## Which pressure gives HgTe (zinc blende) the mean nearest-neighbour distance we want

Goal: find the pressure at which the mean nearest-neighbour distance of HgTe (zinc blende) is 2.7572 Å, give or take 0.0060 Å. The calculations are done with PBEsol in Quantum ESPRESSO 7.5. Runs can only be done at the following settings: 0, 2, 4 and 8 GPa.

Starting at 0 GPa, we get 2.8264 Å. So far the result is too high. The physics helps here: pressure usually brings the atoms closer together. Following that, we go to 4 GPa, which gives 2.7543 Å. This is close enough to the target of 2.7572 Å, which ends the search after two runs. Interpolated between the runs, exactly 2.7572 Å falls at about 3.84 GPa.